Which biaxial strain in the (001) plane gives Zn2Cd3Hg3Se8 (Cmm2) a maximum zone-centre phonon frequency without LO shift of 199 cm⁻¹, to within 1 cm⁻¹? This is determined by calculations with r2SCAN in the unnamed code. The choice of setting is restricted to 0, +0.8, +1.6 and +2.4 %.

The first run, at 0 %, gives 210 cm⁻¹. Because the first run sat at the edge of the range and its value was too high, the search can only move in one direction. +1.6 % is next and yields 203 cm⁻¹. The last two results, joined by a straight line, reach the target at about +2.51 %. At +2.4 %, the nearest available setting, the result is 199 cm⁻¹. This matches the target within tolerance. Three runs in total.